The task is to find the biaxial strain in the (110) plane at which ReWO6 (P4/mmm) has a strain normal to the plane of -2.4 %, allowing a deviation of 0.2 %. To do so, we perform calculations with PBE in VASP. The available settings are limited to -3, -1.5, +1.5 and +3 %, and the answer must be sought among these.

To begin with, we try -1.5 %, and the result is 1.2 %. The value so far is too high. We know that a crystal that is stretched in a plane usually gets thinner across it, so the next setting to try is +3 %. It gives -2.3 %. This is within the tolerance of the target, so the search ends here after two runs.